The task is to locate the strain along [010] under uniaxial stress at which TiPd (Pmma) reaches a Fermi velocity of 2.594 ×10⁵ m/s, with a tolerance of 0.010 ×10⁵ m/s. Calculations were done with PBE in VASP. Runs are available only at 0, +1.5, +3 and +4.5 %.

A first calculation at 0 % returns 2.819 ×10⁵ m/s.

Too high at the extreme setting means every candidate left lies on one side of it. The next run uses +3 % and returns 2.594 ×10⁵ m/s. That is within tolerance of the target, so the search stops here.